Question: at what biaxial strain in the (001) plane does the mean nearest-neighbour distance of Fe2CoNiB2 (Pma2) reach 2.1368 Å, within 0.0006 Å? I answered this with PET-OMat-S calculations in UPET 0.3.1. Only 0, +0.5, +1 and +1.5 % can be run, and nothing in between.

First run, at +1 %: 2.1407 Å. The value so far is too high. Since stretching a crystal usually moves its atoms apart, the next setting to try is +0.5 %, which gives 2.1366 Å. This meets the target within the tolerance. Total: two runs. Interpolated between the runs, 2.1368 Å exactly corresponds to about +0.524 %.